At which share of Sn replaced by In does the lattice parameter a of SiSn2Pb (Pmm2) come to 4.476 Å, within 0.010 Å? To answer this, PBE calculations are run in Quantum ESPRESSO at several settings. Calculations are possible at 0, 6.25, 12.5 and 25 %. Settings in between these values are not covered.

A first run is made at 25 %. It gives 4.257 Å. The first run used the setting at one end of the available range, and its result was too low. Only settings on one side of it remain, so the next run uses 12.5 %, which gives 4.400 Å.

The last two results define a straight line that reaches the target at about 5.9 %. Since the closest setting available is 6.25 %, the next run uses it and gives 4.483 Å. This result is within the tolerance, so the search ends here.